Finding the strain along [010] under uniaxial stress that gives GeSe (Pnma) the minimum direct gap I want

Which strain along [010] under uniaxial stress brings the minimum direct gap of GeSe (Pnma) to 1.39 eV, within 0.01 eV, can be answered with G0W0@r2SCAN calculations in VASP, and that is what was done here. The geometries used here come from an earlier relaxation with r2SCAN+rVV10. Runs are only possible at -1.5, -0.75, 0, +0.75 and +1.5 %, so the answer has to come from one of those settings.

A first calculation at −0.75 % comes out at 1.29 eV. That is too low, and since a single run does not show which way to go, a second run was made at −1.5 %, giving 1.25 eV. The last step went the wrong way, so the next run is on the other side, at 0 %, giving 1.35 eV. From a straight line through the last two runs, the target should be met at around +0.60 %. The closest setting is +0.75 %, and it gives 1.39 eV. That is within the tolerance of the target, so the search stops here.